For CoGe2 (Cmce), the task is to tune the pressure until the density is 8.032 g/cm³, within 0.020 g/cm³. Each setting is calculated with PBEsol in GPAW. The setup allows runs at 0, 2, 4 and 8 GPa only, and nothing in between.

A first run at 2 GPa yields 8.137 g/cm³.

Our current value was too high. Physics helps here: pressure raises the density. That fixes the side of the next setting, 0 GPa, and the run there gave 8.032 g/cm³.

This result is inside the tolerance, so the search is complete.